This search looks for the biaxial strain in the (100) plane that gives RuWMoO8 (Cm) a mean nearest-neighbour distance of 1.8474 Å, to within 0.0010 Å. Each run is a PBEsol calculation in VASP 6.6.1. Calculations are available only at -1.5, -0.75, 0, +0.75 and +1.5 %.

At 0 %, the first result is 1.8505 Å.

So far the value was too high. The search moved to -1.5 % because stretching a crystal usually moves its atoms apart. This run gave 1.8395 Å.

The last two runs define a straight line. It meets the target at about -0.42 %. The next run is at -0.75 %, the nearest setting. The result is 1.8479 Å.

The result lies within the tolerance. No further runs were needed.